Among 9 crystals of space group P3m1, a crystal with a Young's modulus of 162.61 GPa (tolerance 9.00 GPa) is sought. Each candidate is calculated separately with PET-OMat-S in UPET 0.3.1.

Earlier calculations give the following values of volume per atom for the candidates.

```
candidate     volume per atom (Å³)
Pd3Pt2Ge2Sn3                20.798
TiCrWN3                      9.521
BaSiBH                      16.271
ZrW3N4                      12.719
Ni2AgRh                     13.499
Al2BiP                      26.593
Si5PbC6                     11.682
NbSi2C3                     11.805
MgCd2Te2Se                  33.402
```

In earlier results for crystals of space group P3m1, crystals with a larger volume per atom mostly had a lower Young's modulus, and this is used to direct the search. Starting with TiCrWN3, the calculation yields a Young's modulus of 249.19 GPa. The value is too high. BaSiBH, with its larger volume per atom of 16.271 Å³, is calculated next and yields 125.20 GPa. Linear estimate: target at volume per atom ≈ 14.234 Å³. Nearest remaining candidate: Ni2AgRh, volume per atom 13.499 Å³. Result: 157.18 GPa. The value lies within the tolerance around the target of 162.61 GPa, so this crystal is the one sought.